Our task is to find, among 10 crystals of space group P4/nmm that contain oxygen, a crystal whose volume per atom is 18.019 Å³, within 0.200 Å³. Each candidate is calculated in turn with r2SCAN, using VASP 6.6.1. For every candidate the mean atomic mass is known beforehand, and we list it below.

```
candidate	mean atomic mass (u)
BaNaZrBiO6	55.7
CdHgO2	86.2
BaNaHfBiO6	64.4
LaCuSO	62.6
LaCuTeO	86.5
LaCuSeO	74.4
MgCdO2	42.2
LaMnPO	60.2
YClO	46.8
YOF	41.3
```

Among crystals of space group P4/nmm that contain oxygen, a higher mean atomic mass has mostly gone together with a larger volume per atom in earlier results, and this guides our choice.

1. Starting with BaNaHfBiO6, we obtain 14.251 Å³.
2. The value lies below the target. Moving to a higher mean atomic mass, we calculate LaCuTeO, whose mean atomic mass is 86.5 u, and get 20.438 Å³.
3. Joining the last two results by a straight line, we expect the target at a mean atomic mass near 77.9 u. The closest remaining candidate is LaCuSeO (74.4 u), which gives 18.114 Å³.

The search is finished, since this crystal comes close enough to 18.019 Å³. It took three runs.